**Finding the biaxial strain in the (001) plane that gives Si7C (Amm2) a target volume per atom**

The question is at which biaxial strain in the (001) plane the volume per atom of Si7C (Amm2) reaches 17.4 Å³, within 0.1 Å³. I approached it with PBE calculations in VASP 6.6.1. No settings other than -3.6, -2.4, -1.2 and 0 % can be used for the runs.

At 0 %, the calculation gives 17.7 Å³. Because stretching a crystal usually gives it more volume, and the current value is too high, the appropriate next step is −2.4 %. The run there gives 17.1 Å³. Drawing a straight line through the two most recent points puts the target near −1.2 %, so the next run is at −1.2 %, the closest setting available, and it yields 17.4 Å³. This agrees with 17.4 Å³ within the tolerance, so no further runs are needed.